Using PBE in VASP 6.6.1, the density of states near the Fermi level is calculated for one candidate after another, in order to find which of 10 crystals that contain tungsten reaches 0.565 states/eV per atom within 0.006 states/eV per atom. The geometries used here come from a relaxation carried out beforehand with PBE+D3(BJ). The following table gives the mean atomic mass of all candidates, as known beforehand.

| candidate | mean atomic mass (u) |
|---|---|
| ReWSe2S2 (P3m1) | 99 |
| TaWSe2S2 (P-6m2) | 98 |
| NbW2S6 (Cm) | 73 |
| ReWSe4 (P-6m2) | 114 |
| WTeC (Cmc2_1) | 108 |
| TaWSe2S2 (Pm) | 98 |
| VWSeS3 (P3m1) | 68 |
| NbWO4 (Cm) | 57 |
| NbWSe4 (P-6m2) | 99 |
| NbWS4 (P-6m2) | 67 |

Since earlier results for crystals that contain tungsten show that a higher mean atomic mass mostly accompanies a higher density of states near the Fermi level, this relation serves as a guide in choosing among the candidates.

The search begins with NbWO4. Its density of states near the Fermi level is calculated to be 0.334 states/eV per atom.

Since the value is too low, a candidate with a higher mean atomic mass is chosen, namely ReWSe4 (114 u). The calculation gives 0.562 states/eV per atom.

The search is thus complete: this crystal meets the requirement within the tolerance.